A Young's modulus of 105 GPa, within 10 GPa, is sought among 14 crystals that contain titanium. The Young's modulus of each candidate is obtained separately from a PET-OMAD-S calculation in UPET. For each candidate the formation energy is already known from earlier calculations, and these values are collected in the following table.

| candidate | structure | formation energy (eV/atom) |
|---|---|---|
| TiTaNbC3 | I4mm | -0.797 |
| Ti2VCN2 | Imm2 | -1.437 |
| Hf3TiC4 | Pm-3m | -0.946 |
| Ti7NbN8 | C2/m | -1.867 |
| TiPdSi2 | Pmn2_1 | -0.620 |
| TiTa2NbAl8 | Imm2 | -0.315 |
| HfTiSi2Ge2 | C2 | -0.548 |
| ZrTi2NbSi8 | Amm2 | -0.657 |
| Ti3Al6CuPt2 | Imm2 | -0.600 |
| TiZnCuAgS4 | I-4 | -0.718 |
| ZrTiPd2Si4 | Pm | -0.586 |
| LuTiRu2 | Heusler | -0.481 |
| TiMoN | I-4m2 | -0.975 |
| TiAl4 | I4/mmm | -0.157 |

The choice is guided by earlier results for crystals that contain titanium, in which the Young's modulus mostly falls as the formation energy rises.

1. First to be calculated is HfTiSi2Ge2, which comes out at 213 GPa.
2. As the result is too high, the search moves to a higher formation energy and takes TiAl4 (-0.157 eV/atom), which comes out at 99 GPa.

The value is close enough to the target of 105 GPa, so the search ends with this crystal.